The aim was a volume per atom of 17.381 Å³ for Li3Sb (Fm-3m), with a tolerance of 0.020 Å³, reached by varying the strain along [111] under uniaxial stress. All runs were done in GPAW at the r2SCAN level. Runs were available for -2.25, -1.5, -0.75 and 0 %, and only for these.

Starting at 0 %, the calculation returned 17.657 Å³. The value so far was too high. Because stretching a crystal usually gives it more volume, the next run used -1.5 %, which gave 17.395 Å³. Since this met the target within the tolerance, the search was complete after two runs.